**Determination of the share of Ga replaced by In required for a target mean nearest-neighbour distance in Ga6As5P (Cm)**

Calculations at the PBEsol level with SIESTA were used to find the share of Ga replaced by In for which the mean nearest-neighbour distance of Ga6As5P (Cm) equals 2.5412 Å to within 0.0090 Å. The available settings are restricted to 0, 16.7, 50, 83.3 and 100 %.

A value of 2.4917 Å resulted from the initial run at 50 %.

A second run at 16.7 % was made to determine the direction, since the first value was too low. It yielded 2.4496 Å.

A linear estimate from the previous two runs suggests 89 %. Accordingly, 83.3 % was chosen as the nearest available setting, yielding 2.5464 Å.

The target of 2.5412 Å is thus met within the tolerance, and the search was concluded after three runs.